We want a crystal with a minimum direct gap of 1.4 eV, to within 0.1 eV, from a list of 9 crystals that contain boron. The calculations, with rVV10 in the unnamed plane-wave code, go one candidate at a time.

The starting point is the formation energy of each candidate, which earlier calculations have already supplied:

```
candidate	structure	formation energy (eV/atom)
AlB5N6	P-6m2	-0.82
AlB2As3	Amm2	0.38
InB2PN2	Amm2	0.01
B2PN	P-6m2	0.10
GaBPN	P-6m2	-0.10
InBN2	Pmma	0.04
AlB2AsN2	Cm	-0.44
GaB2N3	Fmm2	-0.84
BN	Fmm2	-1.32
```

Previous results for crystals that contain boron point to a pattern. Those with a higher formation energy tend to have a smaller minimum direct gap, and this pattern steers the search. The first candidate is InBN2, whose minimum direct gap comes out at 0.2 eV. The last result lies below the target, which calls for a lower formation energy. The candidate GaBPN, at −0.10 eV/atom, yields 0.9 eV. This is too low, so the next candidate should have a lower formation energy: AlB5N6, with −0.82 eV/atom. It gives 3.3 eV. A straight line through the last two results puts the target at a formation energy of about −0.25 eV/atom. Of the candidates left, AlB2AsN2 comes nearest (−0.44 eV/atom), and it gives 1.4 eV. This result is within the tolerance, and so this crystal is the answer to the search.